**V2ZnCdO7 (C2): adjusting the biaxial strain in the (001) plane to reach a given minimum direct gap**

Using VASP 6.6.1 and LDA, we look for the biaxial strain in the (001) plane at which the calculated minimum direct gap of V2ZnCdO7 (C2) equals 2.41 eV, allowing a deviation of 0.01 eV. The set of possible settings is fixed: runs can be made at 0, +0.75, +1.5 and +2.25 %, but not at any other value.

The first calculation, at 0 %, yields 2.30 eV. Run one took an extreme setting and fell short. Settings on one side are all that is left. Trying +1.5 % gives 2.38 eV.

A straight line through the last two runs reaches the target at about +2.06 %. The nearest available setting is +2.25 %, and it gives 2.42 eV. This result is within the tolerance, which completes the search.